### Tuning the density of TaWC2 (C2/m) by biaxial strain in the (001) plane

For TaWC2 (C2/m), the biaxial strain in the (001) plane is varied until the density is within 0.020 g/cm³ of 14.940 g/cm³. The runs use MACE-MPA-0 in MACE 0.3.16. Only the following settings can be computed: -2.25, -1.5, -0.75 and 0 %.

At -1.5 %, the first calculation gives 15.054 g/cm³. So far the result is too high. It is known that stretching a crystal usually lowers its density. This points to -0.75 % as the next setting, and it gives 14.939 g/cm³.

This run is within the tolerance. No further settings are tried. From interpolation between the calculated points, 14.940 g/cm³ corresponds to roughly -0.757 %.